Search over strain along [0001] under uniaxial stress for LiFe6SiGe3 (R3m). Goal: density = 7.014 g/cm³ within 0.007 g/cm³. Runs: PBE, GPAW. Runs are available only at -3.6, -2.4, -1.2 and 0 %.

First run at -3.6 % gives 7.164 g/cm³.

-1.2 % was chosen next because stretching a crystal usually lowers its density and the value so far is too high. It gives 7.071 g/cm³.

From a linear fit to the last two runs, target near +0.3 %. Closest setting 0 % gives 7.015 g/cm³.

The result is close enough to 7.014 g/cm³. Search ends.